The question addressed was which of 8 zinc-doped crystals would have a substitution energy of 0.9 eV with a tolerance of 0.1 eV. Calculations with PBE in Quantum ESPRESSO 7.5 were performed on one candidate at a time.

For each candidate, the change in volume per atom obtained in earlier calculations is listed in the table that follows.

<table>
<tr><th>candidate</th><th>crystal structure</th><th>defect</th><th>change in volume (%)</th></tr>
<tr><td>HfFe2</td><td>cubic Laves</td><td>Zn-doped, cell of 24 atoms</td><td>0.357</td></tr>
<tr><td>KCu4As2</td><td>R-3m</td><td>Zn-doped, cell of 28 atoms</td><td>0.637</td></tr>
<tr><td>AuSn</td><td>NiAs type</td><td>Zn-doped, cell of 32 atoms</td><td>-1.349</td></tr>
<tr><td>AlCuS2</td><td>I-42d</td><td>Zn-doped, cell of 32 atoms</td><td>1.522</td></tr>
<tr><td>LiF</td><td>I4/mmm</td><td>Zn-doped, +0.5% biaxial strain in the (001) plane, cell of 32 atoms</td><td>4.609</td></tr>
<tr><td>LiNiO2</td><td>I4_1/amd</td><td>Zn-doped, cell of 32 atoms</td><td>2.148</td></tr>
<tr><td>Al3CuPt</td><td>P-3m1</td><td>Zn-doped, cell of 30 atoms</td><td>0.043</td></tr>
<tr><td>Ga3InN4</td><td>P-43m</td><td>Zn-doped, cell of 32 atoms</td><td>-1.783</td></tr>
</table>

Among zinc-doped crystals, a larger change in volume per atom had been found mostly to go with a higher substitution energy in earlier results. The search made use of this trend.

Starting with Zn-doped AlCuS2, the calculation gave 1.3 eV. The value lay above the target, so the search moved to a smaller change in volume per atom. For Zn-doped KCu4As2, with 0.637 %, the calculation gave 0.9 eV. This result identified the crystal that had been sought, after two runs.